Search among crystals that contain oxygen for a given volume per atom

The question is which of 12 crystals that contain oxygen has a volume per atom of 14.8 Å³, within 0.3 Å³. I calculate the volume per atom with PBE in the unnamed plane-wave code, one candidate at a time. The mean atomic mass of each candidate is known in advance, as listed here.

| candidate | structure | mean atomic mass (u) |
|---|---|---|
| Ba3Ca3GaBiO2 | P-4m2 | 84 |
| Mn3Cr3O8 | R-3m | 32 |
| BaSrRuO4 | I4mm | 56 |
| Nd2CoO4 | I4/mmm | 59 |
| LaCuMo2O6 | P4/mmm | 49 |
| Na3LiC2O6 | Cm | 16 |
| Zn3Sn2O5 | Imm2 | 51 |
| NaAgO | R3m | 49 |
| In3Cu5O4 | P2 | 61 |
| BiPSe2O2 | Cmmm | 72 |
| Ti4SN4O | Cm | 30 |
| Te6Br2O11 | Cmcm | 58 |

Among crystals that contain oxygen, a higher mean atomic mass has mostly gone with a larger volume per atom in earlier results, so I chose the next candidate on that basis.

First run: Te6Br2O11, giving 18.0 Å³. Above the target, so next comes LaCuMo2O6, whose mean atomic mass is lower at 49 u. It gives 12.4 Å³. A straight line through the last two points gives a target mean atomic mass of roughly 53 u. Among those left, Zn3Sn2O5 is closest at 51 u, and its result is 15.0 Å³. That matches the target of 14.8 Å³, and the search ends after three runs.